The aim of this search is to find which of 8 crystals that contain oxygen has a band gap of 0.296 eV, within 0.070 eV. The band gap is calculated with vdW-DF-C09 in SIESTA for one candidate at a time.

Earlier calculations provide the formation energy of each candidate, and the table below summarises them.

| candidate | structure | formation energy (eV/atom) |
|---|---|---|
| Ba2TiPbO6 | Fm-3m | -2.751 |
| HfTiPb2O6 | P4mm | -2.715 |
| Y2ScAlO6 | R-3 | -3.735 |
| TiWO4 | Cmmm | -2.716 |
| WSO | Cmmm | -1.337 |
| ZnHgO2 | P3m1 | -0.974 |
| CdNiO4 | Amm2 | -0.664 |
| SrZrO2 | R3m | -2.673 |

The choice was guided by a trend seen in earlier results for crystals that contain oxygen, namely that a higher formation energy mostly comes with a smaller band gap.

The search begins with Y2ScAlO6, for which the calculation gives 4.379 eV. Since the result lies above the target, the next candidate should have a higher formation energy. This is ZnHgO2, with -0.974 eV/atom, and its calculation gives 0.000 eV. The last two results define a straight line that reaches the target at a formation energy of about -1.161 eV/atom. Of the candidates not yet calculated, WSO (-1.337 eV/atom) is closest, and its result is 0.000 eV. This is too low, so a crystal with a lower formation energy is tried next: SrZrO2, whose formation energy is -2.673 eV/atom. It gives 0.297 eV. This crystal therefore meets the target of 0.296 eV, and no further candidates need to be examined.